### A search among crystals that contain tellurium for a given maximum lasting d-shell moment

To find a crystal among 13 crystals that contain tellurium whose maximum lasting d-shell moment equals 1.04 μB within 0.10 μB, we calculated the maximum lasting d-shell moment candidate by candidate using PBEsol+DMFT in w2dynamics 1.1.5 on the bands of Quantum ESPRESSO 7.5. Structural relaxation had been carried out separately with r2SCAN+rVV10 before the properties were computed. DMFT describes the paramagnet at 600 K. Values of the maximum instantaneous d-shell moment for all candidates are available from earlier calculations and are listed below.

\begin{tabular}{lrr}
\hline
candidate & structure & max. instantaneous moment of a d shell (μB) \\
\hline
VTe2 & CdI2 type & 2.2 \\
Mo2Te2SeS & P3m1 & 1.8 \\
MnGeTe3 & R-3 & 4.0 \\
Nb2Te2SeS & P3m1 & 1.8 \\
MoSnTe4 & P-6m2 & 1.8 \\
V2TeSe2S & P3m1 & 2.0 \\
TiTe2 & P6\_3mc & 1.5 \\
TiPt2Te3Se3 & P3m1 & 1.5 \\
Ga2Fe2Te5 & P-3m1 & 3.9 \\
CoMoTeO6 & P2\_12\_12 & 2.9 \\
TiMoTe2S2 & P3m1 & 1.8 \\
TiMoTe4 & P-6m2 & 1.8 \\
VTe2 & P6\_3mc & 2.2 \\
\hline
\end{tabular}

Since earlier results for crystals that contain tellurium show that a larger maximum lasting d-shell moment is mostly found where the maximum instantaneous d-shell moment is larger, the search was directed accordingly. For the first candidate, Mo2Te2SeS, we obtain a maximum lasting d-shell moment of 0.09 μB. This is below the target, so we turned to a crystal with a larger maximum instantaneous d-shell moment, namely VTe2 (CdI2 type) (2.2 μB), which gives 1.13 μB. Its value matches the target of 1.04 μB within the tolerance, so this is the crystal that was sought.